Tuning the density of AlSb (zinc blende) through the pressure

The question here is which pressure brings the density of AlSb (zinc blende) to 4.55 g/cm³ within 0.02 g/cm³, and we address it with PET-OMAD-S in UPET 0.3.1. Only the settings 0, 2, 4 and 6 GPa were available for the calculations, and any answer must be drawn from them.

At 0 GPa, the initial run gives 4.24 g/cm³. The value so far was too low. Because pressure raises the density, the next run used 4 GPa, which gave 4.54 g/cm³. That is close enough to the target of 4.55 g/cm³, and the search is complete after two runs.